The task is to find, among 12 crystals of three elements, a crystal whose longitudinal speed of sound is 3.14 km/s, within 0.10 km/s. Each candidate is calculated in turn with PBEsol as implemented in VASP 6.6.1. As a starting point, the table below gives the volume per atom of each candidate, taken from earlier calculations.

```
candidate              volume per atom (Å³)
HfSiC2 (P6_3mc)                      12.977
TiNiSb (half-Heusler)                16.877
Be5CdSe6 (P3m1)                      18.551
LuTi3H8 (Pm-3m)                       7.700
Hg5Se2S3 (I-4m2)                     26.881
VNiSb (half-Heusler)                 16.397
MgAs2P2 (P2_1/c)                     21.250
KHBr2 (I4/mcm)                       27.140
Pd3PtAs8 (R-3)                       17.868
AlInAs2 (R3m)                        25.452
Pb3Te2S (P-3m1)                      30.630
InB3P4 (I-42m)                       14.310
```

For crystals of three elements, earlier results indicate that the longitudinal speed of sound is mostly lower when the volume per atom is larger. The search makes use of this.

The search begins with InB3P4. Its longitudinal speed of sound is 8.03 km/s. Because this is too high, the search moves to KHBr2, a crystal with a larger volume per atom of 27.140 Å³. Its result is 2.72 km/s. A linear estimate from the last two results places the target near a volume per atom of 26.125 Å³. The closest remaining candidate is AlInAs2 (25.452 Å³), which yields 4.71 km/s. From the last two results, a linear estimate suggests a volume per atom of about 26.784 Å³. We therefore calculate Hg5Se2S3, whose volume per atom of 26.881 Å³ is the closest left, and obtain 3.16 km/s. The search thus ends with this crystal, which meets the target within the tolerance.